Among crystals of space group F-43m, a crystal with the wanted Debye temperature

Goal: find, among 9 crystals of space group F-43m, a crystal whose Debye temperature is 206 K give or take 10 K. Method: MACE-MPA-0+D3(BJ), code: MACE, one crystal per run.

Below is the mean atomic mass of each candidate, known before the search starts.

```
candidate,mean atomic mass (u)
CsRbMnF6,43
ZnAl4CdO8,30
TiMnIrGe,92
Mg4HfSiO8,31
HfMnIrGe,125
Al5AgSe8,62
ZnGa4CdO8,42
ZnIn4CdO8,55
BaSrHfTiO6,55
```

Earlier results for crystals of space group F-43m show that those with a higher mean atomic mass mostly have a lower Debye temperature. We use this to guide the choice among the candidates.

For ZnIn4CdO8, the first candidate, the Debye temperature is 378 K. Too high. The next candidate is TiMnIrGe, with a higher mean atomic mass of 92 u, and it gives 388 K. With TiMnIrGe we went further from the target instead of closer. The mean atomic mass clearly does not decide everything, but we continue. To bring the value down we choose a higher mean atomic mass: HfMnIrGe has 125 u and gives 207 K. That is within the tolerance, so this is the crystal we were looking for.